### Determination of the share of In replaced by Al at which In4SbAsP2 (Pm) attains a given formation energy

Calculations with PBEsol in VASP 6.6.1 are used to determine the share of In replaced by Al at which the formation energy of In4SbAsP2 (Pm) equals -0.274 eV/atom, within 0.010 eV/atom. It is assumed that runs are possible at 0, 25, 50, 75 and 100 % and at no other settings.

At 100 %, the calculation yields -0.365 eV/atom. The value from the first run, made at a limiting setting, is too low. The search is thus confined to one side, and 75 % is tried next, giving -0.298 eV/atom. The last step went in the right direction but not far enough, so the setting is moved further, to 25 %. This gives -0.171 eV/atom. The results at 25 % and 75 % bracket the target. A run is therefore made at 50 %, between the two, and -0.234 eV/atom is found. Between 50 % and 75 %, which are neighbours among the available settings, the result passes through -0.274 eV/atom. Neither value is within the tolerance, however. The setting 75 % comes closest, giving -0.298 eV/atom. If a straight line is drawn between the two results, the target is met at about 66 %.